Finding a target volume per atom among crystals of three elements

You wanted to know which of the 13 crystals of three elements has a volume per atom of 16.58 Å³, within 0.70 Å³. Since the volume per atom has to be calculated for one candidate at a time, I ran them one after another with PBE0 in VASP. Below is a table of the candidates with their mean atomic mass, known in advance.

| candidate | mean atomic mass (u) |
|---|---|
| Sb2SeO2 (I4/mmm) | 71 |
| HgPbS2 (P-4m2) | 118 |
| AgBiTe2 (R-3m) | 143 |
| AlCuTe2 (I-42d) | 86 |
| ScInN2 (P-4m2) | 47 |
| Bi2SeO2 (I4/mmm) | 106 |
| HgPbTe2 (P-4m2) | 166 |
| Pb4TeSe3 (Cmmm) | 149 |
| AlAuTe2 (I-42d) | 120 |
| HgPbSe2 (P-4m2) | 141 |
| AlAgTe2 (I-42d) | 98 |
| Ge4TeSe3 (Cmmm) | 82 |
| GaCuSe2 (I-42d) | 73 |

Earlier results for crystals of three elements show that those with a higher mean atomic mass mostly have a larger volume per atom, and I used this to guide the choice. My first choice was Bi2SeO2, and its volume per atom turned out to be 18.39 Å³. This was too high, which called for a lower mean atomic mass. I chose AlAgTe2 at 98 u, and the result was 30.72 Å³. Against expectation, the value for AlAgTe2 drifted away from the target, a sign that the mean atomic mass is not all that matters. I went on searching. Since the result was above the target, I moved to ScInN2, with a lower mean atomic mass of 47 u, and got 14.94 Å³. Since the result was below the target, I moved to Sb2SeO2, with a higher mean atomic mass of 71 u, and got 16.60 Å³. That matches 16.58 Å³, so this crystal is the one the search was after.